Using PBEsol in CP2K, we look for the thickness of a film with (10-10) faces at which LiGaPb2O6 (P-31m) reaches an electron affinity of 5.655 eV, allowing a deviation of 0.020 eV. The atomic positions and cell shapes had already been relaxed with r2SCAN before the present calculations. Runs exist for 4.7, 9.3, 14 and 18.7 Å and for no other settings, so the question has to be answered on this grid.

A first calculation at 9.3 Å yields 5.703 eV. We are above the target, and with only one run the way forward is not clear. At 18.7 Å the value is 6.133 eV.

The direction was wrong, and we switch to 4.7 Å, on the other side. There the value is 5.644 eV. Since this lies within the tolerance, no further runs are needed. In total the search took three runs.